# Adjusting biaxial strain in the (110) plane to reach a target density in Y3Si6N11 (P4bm)

Calculations with PBEsol in VASP 6.6.1 are used to find at which biaxial strain in the (110) plane the density of Y3Si6N11 (P4bm) equals 4.152 g/cm³, within 0.010 g/cm³. Calculations are available only at -2.25, -1.5, -0.75 and 0 %.

At 0 %, the first calculation gives 4.129 g/cm³. So far the value is too low. It is known that stretching a crystal usually lowers its density, and this points to -1.5 % as the next setting. The calculation there gives 4.234 g/cm³. The target lies between the results at -1.5 % and 0 %, so the next run is at -0.75 %, between the two. It gives 4.181 g/cm³. Since -0.75 % and 0 % are neighbouring settings whose results bracket the target of 4.152 g/cm³, and neither is within the tolerance, no setting fits. The best available is 0 %, giving 4.129 g/cm³. Joining the two results by a straight line suggests about -0.33 %.

Each of the runs described so far appears in the table below, in the order in which it was carried out.

| strain (%) | density (g/cm³) |
|---|---|
| 0 | 4.129 |
| -1.5 | 4.234 |
| -0.75 | 4.181 |